Calculations with r2SCAN in VASP serve to locate the strain along [010] under uniaxial stress at which SrSnO3 (Imma) reaches a minimum direct gap of 2.501 eV, within 0.010 eV. The available settings were limited to 0, +1.2, +2.4 and +3.6 %.

Starting at 0 %, the calculation gives 2.565 eV.

With the first setting already at the limit of the range and its result too high, every remaining candidate lies on one side. Next in line is +1.2 %, with a result of 2.497 eV. This is within the tolerance, and the search ends after two runs.